**A target band gap among crystals that contain nitrogen**

We look for a band gap of 2.871 eV, within 0.100 eV, among 14 crystals that contain nitrogen. One crystal is calculated at a time. The method is rSCAN, and the program is GPAW 26.7.0.

For reference, the table gives the mean nearest-neighbour distance of all candidates. The numbers are from earlier calculations.

| candidate | mean nearest-neighbour distance (Å) |
|---|---|
| ScBN2 (R3m) | 1.697 |
| InAlN2 (P3m1) | 1.950 |
| Ta2VN3 (P-6m2) | 2.161 |
| YAlN2 (P3m1) | 1.976 |
| YAlN2 (P4/mmm) | 2.278 |
| ScAlN2 (P4/mmm) | 2.150 |
| LiZnN (half-Heusler) | 2.108 |
| LuYN2 (P-3m1) | 2.402 |
| Ge2SiN4 (spinel) | 1.849 |
| GaBPN (P3m1) | 1.777 |
| Mg3PN (Pm-3m) | 2.247 |
| YGaN2 (P-4m2) | 2.078 |
| AlB2N3 (I-4m2) | 1.645 |
| AlN (wurtzite) | 1.888 |

Candidates are chosen with one trend in mind. In earlier results for crystals that contain nitrogen, those with a larger mean nearest-neighbour distance mostly show a smaller band gap. The search starts with YAlN2 (P4/mmm). The result is 0.918 eV. The value is too low. The next crystal, YAlN2 (P3m1), has a smaller mean nearest-neighbour distance of 1.976 Å. The result is 2.279 eV. The linear estimate for the mean nearest-neighbour distance is about 1.845 Å. Of the remaining crystals, Ge2SiN4 is closest, at 1.849 Å. The value is 2.271 eV. Ge2SiN4 did not follow the tendency. Its result is further from the target. The mean nearest-neighbour distance is not the whole story, and the search goes on. Since the result was too low, the next candidate needed a smaller mean nearest-neighbour distance. I chose GaBPN, with 1.777 Å, and got 0.733 eV. This goes against the rule of thumb. GaBPN moved the result away from the target. Factors other than the mean nearest-neighbour distance play a part. Since the result falls short of the target, the next candidate is chosen with a smaller mean nearest-neighbour distance. This is AlB2N3, with a mean nearest-neighbour distance of 1.645 Å, and its calculation yields 3.844 eV. The last two results, joined by a straight line, suggest a mean nearest-neighbour distance of about 1.686 Å. ScBN2 is nearest among those left, at 1.697 Å. It gives 2.922 eV. This crystal is the one that was searched for.